Identification of a crystal with a specified effective electron mass among crystals of space group Cmcm that contain oxygen

Among 8 crystals of space group Cmcm that contain oxygen, a crystal is sought whose effective electron mass is 2.6 mₑ, to within 0.1 mₑ. For this purpose the effective electron mass is calculated candidate by candidate with mBJ using VASP. The structures used here had previously been relaxed with r2SCAN. From earlier calculations, the band gap is known for each of the candidates. The table below gives these values.

| candidate | band gap (eV) |
|---|---|
| Ca3Sn2O7 | 4.02 |
| WO3 | 2.45 |
| MnSO4 | 4.03 |
| CaZrO3 | 4.64 |
| BaSrZr2O6 | 4.36 |
| CaSO4 | 8.35 |
| Sn2Pb3O7 | 2.99 |
| TaSbO5 | 2.69 |

For crystals of space group Cmcm that contain oxygen, a larger band gap has mostly been found to go with a larger effective electron mass in earlier results, and the choice of the next candidate is guided accordingly.

1. The calculation is first performed for TaSbO5, yielding an effective electron mass of 0.4 mₑ.
2. To raise the result, a crystal with a larger band gap is required, and CaSO4, with 8.35 eV, is selected. It gives 2.6 mₑ.

After two runs, CaSO4 is found to meet the target, with 2.6 mₑ.